Among 10 crystals that contain oxygen, we searched for one with a band gap of 1.60 eV, within 0.10 eV, calculating one candidate at a time with SIESTA 5.4.2 at the PBEsol+U level. The geometries were taken from earlier relaxations performed with LDA. The following table lists the mean atomic mass, already known, for each of the candidates.

```
candidate         structure  mean atomic mass (u)
InPb2SbO6            P4/mmm                    75
Li2TaNbO6                R3                    38
Sr2HfTiO6              I4/m                    50
TaVO5                    Pm                    45
BaTiO3     cubic perovskite                    47
MgV2O6                 C2/m                    25
TiSnSeO2               Pmm2                    56
TaNbO5                   Pm                    51
SrTiSeO2               Pmm2                    49
VInPb2O6             P4/mmm                    68
```

Earlier results for crystals that contain oxygen show that those with a higher mean atomic mass mostly have a smaller band gap. This guides the choice among the candidates. Calculated first, Sr2HfTiO6 has a band gap of 3.08 eV. As the result is too high, VInPb2O6 was taken next because of its higher mean atomic mass, 68 u, and it gives 0.00 eV. A linear estimate from the last two results places the target near a mean atomic mass of 59 u. The closest remaining candidate is TiSnSeO2, with 56 u. It gives 0.00 eV. With the result below the target, we turned to TaNbO5, whose mean atomic mass of 51 u is lower, and found 1.67 eV. This matches the target of 1.60 eV within the tolerance, so this crystal is the one in question.